# Finding the biaxial strain in the (001) plane that gives Ta (bcc) the wanted c-axis Drude plasma energy

The goal is a c-axis Drude plasma energy of 8.98 eV for Ta (bcc), within 0.01 eV. We vary the biaxial strain in the (001) plane and calculate each setting with PBEsol in the unnamed plane-wave code. The workflow accepts only -1, -0.5, +0.5 and +1 % as settings, so the answer has to come from this list.

At +1 %, the first calculation yields 9.17 eV. Our first run sits at an extreme setting, and its value comes out too high. Only settings on one side remain, so we try −0.5 % next, which gives 9.03 eV. Fitting a straight line to the last two runs puts the target near −1.04 %. We take −1 %, the closest setting, which yields 8.98 eV. This meets the target of 8.98 eV within the tolerance, which ends the search after three runs.